This section searches for the biaxial strain in the (111) plane that brings the volume per atom of Cu4ICl3 (P-43m) to 21.82 Å³, within 0.03 Å³. All runs use MACE-MPA-0 in MACE 0.3.16. Our runs are limited to the settings -3, -2, -1 and 0 %.

The first run, at 0 %, gives 22.05 Å³.

So far the result is too high. We know that stretching a crystal usually gives it more volume. This points to -2 %, which yields 21.59 Å³.

We fit a straight line to the last two runs and find the target at roughly -1.0 %. Running at -1 %, the nearest available setting, gives 21.82 Å³.

With 21.82 Å³ at -1 %, the search reaches its target. It needs three runs.